We have 13 crystals that contain scandium. We want one with a band gap of 0.41 eV, give or take 0.10 eV. Each candidate is calculated in turn with r2SCAN in VASP.

Earlier calculations give the mean nearest-neighbour distance of each candidate. The table lists these values.

```
candidate     structure  mean nearest-neighbour distance (Å)
Sc6AlInN8          Pmm2                                 2.20
Lu2ScAlO6          I4/m                                 1.97
Y3Sc3AlN7            Cm                                 2.21
ScBN2              P3m1                                 1.69
ScIr2       cubic Laves                                 2.76
MgSc2O4          I4/mmm                                 1.89
ScAl2Ga3N6           Cm                                 1.93
YScBN3             P3m1                                 2.15
ScAl2BiO6        P4/mmm                                 1.99
ScAlP2           P4/mmm                                 2.59
ScGa2InS6         P-3m1                                 2.45
Sc2Al2InN5         Immm                                 2.12
Sc3Al2InN6           C2                                 2.13
```

We know something from earlier results. In crystals that contain scandium, the band gap is mostly smaller when the mean nearest-neighbour distance is larger. The search uses this. We start with Sc3Al2InN6. The result is 1.72 eV. Too high. The next choice is ScGa2InS6, whose mean nearest-neighbour distance is larger, at 2.45 Å. Its result is 0.42 eV. With 0.42 eV, ScGa2InS6 reaches the target of 0.41 eV. The search ends after two runs.